## Value of biaxial strain in the (0001) plane giving a required volume per atom for LaNdH6 (R-3m)

Which biaxial strain in the (0001) plane gives LaNdH6 (R-3m) a volume per atom of 9.882 Å³, within 0.020 Å³? This is determined with LDA in VASP 6.6.1. The available settings are limited to -0.75, 0, +0.75 and +1.5 %.

First run at −0.75 %: 9.504 Å³.
The value so far is too low. Since stretching a crystal usually gives it more volume, the next run uses +0.75 %, which gives 9.747 Å³.
A straight line through the last two runs reaches the target at about +1.58 %. The nearest available setting, +1.5 %, gives 9.872 Å³.
That is close enough to the target, so the search stops here.